**On the pressure required for a given lattice parameter b of Al6CuRu2 (C2/m)**

Which pressure brings the lattice parameter b of Al6CuRu2 (C2/m) to 3.151 Å, within 0.003 Å? Calculations with optB88-vdW in CP2K 2026.2 can answer this. Please keep in mind that only 0, 2.5, 5 and 10 GPa can be computed. Intermediate settings are not accessible.

At 0 GPa, the calculation gives 3.183 Å.

Because pressure usually shortens the lattice parameters, and the current value is too high, the appropriate next step is 2.5 GPa. The run there gives 3.167 Å.

A straight line through the last two runs reaches the target at about 5.0 GPa. The nearest available setting is 5 GPa, which gave 3.151 Å.

The target is met at 5 GPa, where the calculation gives 3.151 Å. In total, three runs were made.